## Screening crystals of space group P6_3/mmc by maximum zone-centre phonon frequency without LO shift

We look for a crystal among 17 crystals of space group P6_3/mmc whose maximum zone-centre phonon frequency without LO shift is 532.48 cm⁻¹, within 20.00 cm⁻¹. The maximum zone-centre phonon frequency without LO shift is calculated with PET-OMat-S, using UPET 0.3.1, for one candidate after the other.

The bulk modulus of each candidate is known from earlier calculations and is listed below.

```
candidate	bulk modulus (GPa)
ScReC2	263.13
TiAlAg	106.50
V2AlN	162.70
MoB2	308.35
Hf2AlN	151.25
AlInTe3	40.36
Na2LiSn	20.12
Cr4AlN3	199.07
NiIrSi	247.68
Nb2Co3Ru	218.68
Nb2RuC	231.72
InCoNi	134.68
TaAl2C2	158.57
Zr2HfC	112.14
Nb2MnCo3	195.72
Nb2SnC	156.72
GdHgPb	47.58
```

The choice of candidate is guided by earlier results for crystals of space group P6_3/mmc, in which a higher bulk modulus mostly came with a higher maximum zone-centre phonon frequency without LO shift.

1. A first calculation for Nb2SnC gives 601.36 cm⁻¹.
2. That is too high. Moving to a lower bulk modulus, we take InCoNi, whose bulk modulus is 134.68 GPa. Its result is 249.63 cm⁻¹.
3. From a linear estimate, a bulk modulus of about 152.40 GPa should hit the target. Of the remaining crystals, Hf2AlN is closest at 151.25 GPa, and its result is 525.56 cm⁻¹.

The search ends here, as this crystal matches what we were looking for.